Aim: to find the strain along [110] under uniaxial stress at which the static permittivity of NaLuSeS (I4_1md) reaches 24.59, within 0.10. Method: PBE calculations in the unnamed code. The protocol allows calculations at 0, +0.5, +1 and +1.5 % and at no intermediate or further settings.

An initial run at +1 % returns 23.74.
This is too low. As the direction is not yet known, a second run is made at +0.5 %, giving 23.00.
On a linear estimate the target lies at about +1.57 %. Of the settings available, +1.5 % is nearest. It gives 24.63.
That lies within the tolerance, and no further runs are needed.